**Finding the biaxial strain in the (001) plane that gives Ca (fcc) a desired mean nearest-neighbour distance**

At which biaxial strain in the (001) plane does the mean nearest-neighbour distance of Ca (fcc) come to 3.8005 Å, within 0.0090 Å? We settle this by calculations with PBEsol in the unnamed code. Calculations are available only at the following settings: -4.5, -3, -1.5 and 0 %.

A first calculation at -4.5 % yields 3.6836 Å. With the result too low, we can rely on a simple physical fact: stretching a crystal usually moves its atoms apart. The setting that this suggests next is -3 %, and it gives 3.7414 Å.

A linear estimate from the last two points puts the target near -1.5 %, so we run at -1.5 %, the closest setting, and obtain 3.7993 Å. The result lies within the tolerance of the target value, so no further runs are needed.